# Adjustment of biaxial strain in the (0001) plane to reach a target mean nearest-neighbour distance in Ga3InSbN3 (P3m1)

The aim is to determine at which biaxial strain in the (0001) plane the mean nearest-neighbour distance of Ga3InSbN3 (P3m1) reaches 2.114 Å, within 0.002 Å. This is addressed with calculations at the GFN1-xTB level in tblite 0.8.0. Calculations are available only at -2, -1, 0, +1 and +2 %.

A first calculation at +1 % yields 2.136 Å. So far the result is too high. It is known that stretching a crystal usually moves its atoms apart. The search therefore moves to 0 %, and the result there is 2.128 Å. A linear estimate from the last two runs places the target at about -1.8 %. The run is made at -2 %, the nearest available setting, and gives 2.113 Å. The value is thus close enough to the target of 2.114 Å, and the search concludes.